### Selection of a crystal by minimum direct gap from crystals that contain aluminium

Which of 12 crystals that contain aluminium has a minimum direct gap of 0.8 eV, within 0.2 eV, is determined with DD-RSH-CAM in VASP, the minimum direct gap being calculated for one candidate at a time. The geometries were taken from an earlier relaxation with r2SCAN.

The mean atomic mass of each candidate is already known and is listed below.

```
candidate	structure	mean atomic mass (u)
Al5InP6	C222	36
AlN	wurtzite	20
AlGa3Sb4	Amm2	90
AlSb	wurtzite	74
Sc2AlInN4	P3m1	36
Al5InAs6	C222	58
AlGa3P4	Amm2	45
AlGaAu2S4	I-4	77
Al2In3N5	I-4m2	47
Al3InP4	I-42m	40
LaYAl2O6	P4/mmm	38
Al2GaP2N	Imm2	33
```

Earlier results for crystals that contain aluminium show that a higher mean atomic mass mostly goes with a smaller minimum direct gap. This is used to guide the choice. The first candidate is AlGaAu2S4, for which a minimum direct gap of 1.8 eV is obtained. As the value is too high, AlGa3Sb4 is calculated next, its mean atomic mass being higher at 90 u. The result is 0.8 eV. The target is met by this crystal, so no further candidates are examined.